Which of 15 crystals of the WC type has a density of 12.54 g/cm³, within 0.50 g/cm³? The density is calculated for one candidate at a time with LDA in VASP.

The mean atomic mass of each candidate is already known and is listed below.

| candidate | mean atomic mass (u) |
|---|---|
| PdMo | 101.19 |
| TiO | 31.93 |
| CuO | 39.77 |
| AgRh | 105.39 |
| SrCa | 63.85 |
| CoO | 37.47 |
| TiS | 39.96 |
| ReTc | 141.61 |
| RhMo | 99.43 |
| AlSn | 72.85 |
| CdAu | 154.69 |
| LaBi | 173.94 |
| LiRh | 54.92 |
| AuPd | 151.69 |
| TiAu | 122.42 |

Within crystals of the WC type, earlier work shows that a higher density is mostly found together with a higher mean atomic mass, and candidates are chosen accordingly.

The search begins with CuO, which gives 7.45 g/cm³.

The result falls short of the target. The next candidate is therefore RhMo, whose mean atomic mass is higher at 99.43 u, and it yields 11.71 g/cm³.

Linear estimation from the last two results points to a mean atomic mass near 111.05 u. AgRh, whose mean atomic mass is 105.39 u, is the closest left, and it gives 11.97 g/cm³.

The value lies below the target, so TiAu, whose mean atomic mass of 122.42 u is higher, is calculated next, giving 12.65 g/cm³.

With the target of 12.54 g/cm³ met within the tolerance, the search ends here, after four runs, with this crystal.